### Matching a target formation energy within a set of crystals that contain magnesium

We search 10 crystals that contain magnesium for one with a formation energy of -1.11 eV/atom within 0.09 eV/atom, calculating formation energy with PBE in VASP 6.6.1 for one candidate at a time. Earlier calculations give the mean nearest-neighbour distance of each candidate:

\begin{tabular}{lr}
\hline
candidate & mean nearest-neighbour distance (Å) \\
\hline
Mg3CdCu2Te6 (Pm) & 2.703 \\
MgPt2 (cubic Laves) & 2.804 \\
Mg5Te2S3 (I-4m2) & 2.580 \\
MgZn2GeO4 (P3m1) & 2.018 \\
Mg3ZnO4 (P2\_1/m) & 2.122 \\
Mg2Zn (I4/mmm) & 2.868 \\
Mg6Zn5In (Imm2) & 2.743 \\
MgCdHg2Te3S (Amm2) & 2.705 \\
Mg2NbAlS6 (R3) & 2.387 \\
LaMg2NbO6 (C2/m) & 2.025 \\
\hline
\end{tabular}

Previous results for crystals that contain magnesium establish a tendency for the formation energy to be higher where the mean nearest-neighbour distance is larger. The search makes use of this.

Starting with MgCdHg2Te3S, the formation energy is -0.42 eV/atom. The next candidate, Mg2NbAlS6, has a smaller mean nearest-neighbour distance of 2.387 Å, chosen because the last result was too high. Its result is -1.08 eV/atom. This is the crystal that was sought, and the search ends.